Among 10 crystals that contain tungsten, the aim is a density of 12.9 g/cm³ (tolerance 0.2 g/cm³). Candidates are calculated one by one using PBE in VASP.

For all candidates, the mean atomic mass is available beforehand:

```
candidate         mean atomic mass (u)
HfMnW (Imma)                     139.1
ZrWC2 (R-3m)                      74.8
HfVWC2 (R3m)                      87.5
WSiO4 (F-43m)                     46.0
AlWN (P4/nmm)                     74.9
TaCr2W2 (I4/mmm)                 130.5
NbWCN (R3m)                       75.7
CrWO2 (P-6)                       67.0
Ta5WC2N4 (Cm)                     97.4
Ta2WMoSi8 (C222)                  72.2
```

Guided by earlier results for crystals that contain tungsten, in which the density is mostly higher where the mean atomic mass is higher, the search proceeds accordingly. We start with NbWCN, which gives 11.5 g/cm³. This is too low, so a crystal with a higher mean atomic mass follows: HfVWC2, with 87.5 u. It gives 12.0 g/cm³. To raise the result, the search moves to a higher mean atomic mass with Ta5WC2N4 (97.4 u), which gives 13.9 g/cm³. Outcome of the search: no match. The guiding rule and the data so far call for a mean atomic mass between 87.5 u and 97.4 u. No untried candidate lies in this window. Across three runs, the closest value, 12.0 g/cm³, was obtained for HfVWC2.